**Tuning of the density of Co3NiSi8 (Cmmm) by biaxial strain in the (001) plane**

The biaxial strain in the (001) plane at which the density of Co3NiSi8 (Cmmm) reaches 5.192 g/cm³ within 0.010 g/cm³ is sought. It is determined by PET-OMAD-S calculations with UPET 0.3.1. Calculations can be carried out only at -2.4, -1.6, -0.8 and 0 %.

A first run is made at -0.8 %, giving 5.116 g/cm³. It is known that stretching a crystal usually lowers its density. With the current value too low, -2.4 % was therefore chosen next, and 5.223 g/cm³ was obtained. The linear estimate based on the last two runs is -1.94 %. Taking the nearest available setting, -1.6 %, yields 5.168 g/cm³. The target of 5.192 g/cm³ is bracketed by the adjacent settings -2.4 % and -1.6 %, neither of which is close enough. The best available result is therefore 5.168 g/cm³, from -1.6 %. A straight line between the two results reaches 5.192 g/cm³ at approximately -1.95 %.

The runs are summarised in the following table, in order of execution.

| strain (%) | density (g/cm³) |
|---|---|
| -0.8 | 5.116 |
| -2.4 | 5.223 |
| -1.6 | 5.168 |